Using r2SCAN in the unnamed plane-wave code, we searched for the biaxial strain in the (100) plane giving a density of 6.120 g/cm³ for Lu2Si2O7 (C2/m), to within 0.020 g/cm³. The available runs covered -3, -1.5, 0, +1.5 and +3 % and no other settings.

At 0 %, the first result was 6.238 g/cm³. +1.5 % came next and gave 6.131 g/cm³. It was chosen because the value had been too high and stretching a crystal usually lowers its density. This met the target of 6.120 g/cm³ within the tolerance after two runs in total.